Finding the thickness of a film with (001) faces that gives RuGe (P2_13) a chosen work function

In this part I wanted to find out at which thickness of a film with (001) faces the work function of RuGe (P2_13) reaches 4.61 eV, within 0.01 eV. To answer this I ran calculations with PBE in GPAW. Runs were possible only at 4.9, 7.3, 9.8 and 12.2 Å, so I had to choose from these values.

My first run, at 9.8 Å, gave 4.56 eV. The value was below the target, but with only one run I did not know in which direction to change the setting. I therefore tried 4.9 Å next and got 4.67 eV. One of the runs at 4.9 Å and 9.8 Å was above the target and the other below, so I chose 7.3 Å between them and got 4.61 eV. Since this lies within the tolerance, I took it as the final result and stopped.

Here are all the runs described above, in the order in which I carried them out.

```
thickness (Å)  work function (eV)
9.8                          4.56
4.9                          4.67
7.3                          4.61
```